Target: a volume per atom of 16.7 Å³, within 0.7 Å³, among 13 crystals that contain magnesium. Candidates are computed one by one using SCAN in VASP. Candidates and their mean atomic mass, known beforehand:

| candidate | structure | mean atomic mass (u) |
|---|---|---|
| MgSc2Tl | Heusler | 79.65 |
| MgTiO3 | P4mm | 24.03 |
| Ca2MgSbN | P4/mmm | 48.05 |
| MgO | zinc blende | 20.15 |
| Mg3SeS2 | P-6m2 | 36.00 |
| Mg2BiSb3O12 | Cmm2 | 45.27 |
| MgAu | P4/nmm | 110.64 |
| MgCu2SnTe4 | I-4 | 97.56 |
| Mg3Sb2 | Pn-3m | 63.29 |
| Mg2PI | P3m1 | 51.62 |
| MgBe2As2 | P-3m1 | 38.43 |
| LiMgAuSn | F-43m | 86.73 |
| MgTe | zinc blende | 75.95 |

For crystals that contain magnesium, earlier results mostly pair a higher mean atomic mass with a larger volume per atom, and this guides the search. Starting with MgCu2SnTe4, the volume per atom comes out as 29.5 Å³. Above the target, hence Mg2BiSb3O12 next, whose mean atomic mass of 45.27 u is lower. Result: 11.5 Å³. The last two results, joined by a straight line, suggest a mean atomic mass of roughly 60.38 u. The remaining candidate nearest to it, Mg3Sb2 at 63.29 u, yields 28.9 Å³. By a straight line through the last two results, the target lies at a mean atomic mass of about 50.66 u. The closest remaining crystal, Mg2PI (51.62 u), gives 25.1 Å³. Since the value is too high, we pick Ca2MgSbN with its lower mean atomic mass (48.05 u) and obtain 20.6 Å³. The search ends without a match. The results so far and the search rule put the wanted mean atomic mass between 45.27 u and 48.05 u, and no untried candidate falls in that range. The closest result was that of Ca2MgSbN, at 20.6 Å³.